### Si2SnO6 (C2): finding the strain along [100] under uniaxial stress that gives the wanted minimum optical phonon frequency

We want the minimum optical phonon frequency of Si2SnO6 (C2) to be 113.38 cm⁻¹, give or take 0.50 cm⁻¹. The setting we change is the strain along [100] under uniaxial stress. Each run is a PBEsol calculation in the unnamed code. Only a fixed set of settings can be run: -3, -1.5, 0, +1.5 and +3 %.

At +3 %, the first run gives 103.27 cm⁻¹.
Since the first setting was at the end of the list and gave a value that is too low, the remaining settings all lie on one side. We take +1.5 %. The result is 106.13 cm⁻¹.
A straight line through the last two points meets the target at roughly -2.3 %. So we try -3 % next. The result is 113.47 cm⁻¹.
That is within the tolerance, so the search stops here.

For reference, the table collects every run described so far. They appear in the order they were made.

```
strain (%)  min. optical phonon at Γ (cm⁻¹)
3                                    103.27
1.5                                  106.13
-3                                   113.47
```